For SiGe9 (R3m), the biaxial strain in the (0001) plane is sought at which the mean nearest-neighbour distance equals 2.461 Å to within 0.001 Å. The runs are done with SevenNet-0 in SevenNet. Runs are available only at -1.5, -1, -0.5 and 0 %.

A first calculation at -1 % yields 2.457 Å. It is known that stretching a crystal usually moves its atoms apart. The value so far being too low, -0.5 % was chosen next and gave 2.461 Å. The value is close enough to the target, so no further run is needed. The search took two runs.